Which of 8 point defects in crystals that contain tellurium has a change in volume per atom of -0.44 %, within 0.09 %? Candidates are calculated one at a time with PBE+D3(BJ) in GPAW. Distances to the site's neighbours for each candidate, from earlier calculations:

```
candidate     crystal structure                      defect  mean distance to neighbours (Å)
BiSb3Te5Se                  R3m   P-doped, cell of 30 atoms                           2.6440
Ga6In2Te3Se5               P3m1                    5.56% Sn                           2.8234
TaWTeS3                    P3m1                     16.7% N                           2.0796
Ga4TeSe3                   P3m1   S-doped, cell of 32 atoms                           2.4074
BiTeCl                   P6_3mc  Se-doped, cell of 24 atoms                           2.9488
WMoTeS3                    P3m1   V-doped, cell of 24 atoms                           2.5005
Ga8Te3Se4S                 P3m1  Zn-doped, cell of 48 atoms                           2.4362
Mo2TeS3                    P3m1  Bi-doped, cell of 24 atoms                           2.9018
```

For point defects in crystals that contain tellurium, past results show a larger distance to the site's neighbours usually together with a larger change in volume per atom. Candidates are picked accordingly.

S-doped Ga4TeSe3 is calculated first and gives -0.68 %.

Since this falls short, a candidate with a larger distance to the site's neighbours is chosen: V-doped WMoTeS3 (2.5005 Å), which returns -0.46 %.

V-doped WMoTeS3 meets the target with -0.46 %, after two runs.